### Ionisation energy across films with (100) faces: searching for a target value

To find which of 10 films with (100) faces has an ionisation energy of 3.413 eV within 0.100 eV, I calculated the ionisation energy for one candidate at a time with r2SCAN+D3(BJ) in VASP. The crystal structures were relaxed beforehand with r2SCAN, not with the method used for these values.

The band gap of every candidate is available from previous calculations, listed below.

| candidate | crystal structure | film | band gap (eV) |
|---|---|---|---|
| Cd3Se2S(100) | I-4m2 | 8.6 Å | 1.83 |
| Al2InSb3(100) | Imm2 | 8.9 Å | 1.07 |
| Al2GaSb2As(100) | Imm2 | 10.7 Å | 0.95 |
| SiO2(100) | C222_1 | 4.3 Å | 6.41 |
| Zn3TeSeS(100) | Imm2 | 8.1 Å | 2.01 |
| NaAlSi(100) | P4/nmm | 12.3 Å | 0.17 |
| AlInP2(100) | P-4m2 | 18.0 Å | 1.38 |
| NaZnSb(100) | P4/nmm | 11.0 Å | 0.21 |
| CdHgS2(100) | Pca2_1 | 10.8 Å | 1.45 |
| In2O3(100) | C2/m | 5.8 Å | 1.24 |

A rule of thumb from earlier work on films with (100) faces: where the band gap is larger, the ionisation energy is mostly higher. This guides the choice here.

First up is Al2InSb3(100), with an ionisation energy of 5.015 eV. That is too high, so the next candidate should have a smaller band gap: NaAlSi(100), with 0.17 eV. It gives 3.440 eV. So this crystal is the one, found after two runs.